Which crystal should we pick? The candidates are 10 crystals of space group P-43m that contain phosphorus. The goal is an elastic constant C11 of 102.80 GPa, within 2.00 GPa. We compute the elastic constant C11 of each candidate separately, with PBEsol in VASP.

Earlier calculations give the formation energy of each candidate. They are listed below.

| candidate | formation energy (eV/atom) |
|---|---|
| Ga4PN3 | -0.361 |
| In3BP4 | -0.060 |
| Ga4As3P | -0.333 |
| AlIn3P4 | -0.289 |
| In4As3P | -0.194 |
| AlGa3P4 | -0.445 |
| Sn3P4 | 0.058 |
| In4SbP3 | -0.129 |
| Cu3PSe4 | -0.114 |
| Al4Sb3P | -0.181 |

Among crystals of space group P-43m that contain phosphorus, a higher formation energy mostly goes with a lower elastic constant C11. This guides our choice.

We start with Cu3PSe4. The result is 92.94 GPa. Since the value is too low, a crystal with a lower formation energy is chosen next. This is In4SbP3, with -0.129 eV/atom, and it gives 82.87 GPa. The result for In4SbP3 moved away from the target. This goes against the rule of thumb. So the formation energy is not all that counts. We carry on. With the result below the target, the search moved to In4As3P, whose formation energy is lower at -0.194 eV/atom, and obtained 82.13 GPa. This is a setback. In4As3P took us away from the target, against the rule of thumb. The formation energy alone does not decide the result. We go on. To bring the value up, the next candidate has a lower formation energy: AlIn3P4 (-0.289 eV/atom). The result is 101.64 GPa. This crystal meets the target, 102.80 GPa, and we stop after four runs.